The task is to find a pressure for WMo3Se2S6 (Imm2). At that pressure, the lattice parameter c should be 5.5272 Å, within 0.0020 Å. Calculations with r2SCAN+D3(BJ) in VASP 6.6.1 answer this. The settings at which a calculation may be performed are restricted to 0, 0.5, 1 and 2 GPa.

The first result is 5.5425 Å. It comes from the run at 0 GPa. So far the result was too high. It is known that pressure usually shortens the lattice parameters. That pointed to 0.5 GPa as the next setting. The run gave 5.5348 Å. A linear estimate from the last two runs points to about 0.99 GPa. The run at 1 GPa is the nearest possible. Its value is 5.5271 Å. The target is 5.5272 Å, and this is within the tolerance. We stop here.